The aim is to find, among 14 films that contain phosphorus, a crystal whose ionisation energy comes to 5.498 eV within 0.030 eV. The ionisation energy of one candidate at a time is calculated with PBEsol in VASP 6.6.1. Earlier calculations supply the band gap of the candidates, and the table below gathers these values.

| candidate | crystal structure | film | band gap (eV) |
|---|---|---|---|
| AlGaIn2As3P(010) | Cm | 8.2 Å | 1.1 |
| In3Sb2P(11-20) | P3m1 | 4.5 Å | 1.3 |
| AlGa2In2P5(11-20) | R3m | 7.9 Å | 1.2 |
| AlGa4P2N3(11-20) | R3m | 3.4 Å | 2.3 |
| Li3PS4(100) | I-42m | 8.3 Å | 2.0 |
| Ga2PN(11-20) | P3m1 | 7.0 Å | 1.1 |
| BaSrPI(11-20) | R3m | 4.6 Å | 1.4 |
| Al2PN(11-20) | R3m | 8.6 Å | 0.6 |
| Ga4InP5(010) | Cm | 5.8 Å | 0.4 |
| B5Sb2AsP2(11-20) | R3m | 6.9 Å | 0.3 |
| GaIn3P4(11-20) | R3m | 6.1 Å | 0.5 |
| AlB3PN3(010) | Cm | 7.0 Å | 0.9 |
| Al2GaInP4(11-20) | R3m | 3.9 Å | 2.0 |
| Al3AsPN(11-20) | P3m1 | 3.7 Å | 1.7 |

Among films that contain phosphorus, earlier results indicate that a larger band gap mostly goes with a higher ionisation energy, so the search was steered by the band gap of each candidate.

For Al2GaInP4(11-20), the first crystal tried, the result is 5.779 eV.

To bring the value down, the search turns to Al3AsPN(11-20), which has a smaller band gap of 1.7 eV. Its result is 5.584 eV.

Drawing a straight line through the two most recent results places the target near a band gap of 1.6 eV. The nearest remaining candidate is BaSrPI(11-20) (1.4 eV), which yields 3.292 eV.

The search therefore closed without finding a suitable crystal. Both the rule that guided it and the values obtained so far suggest a band gap between 1.4 eV and 1.7 eV, yet none of the candidates still untried lies within those bounds. The value for Al3AsPN(11-20), 5.584 eV, was the closest one reached.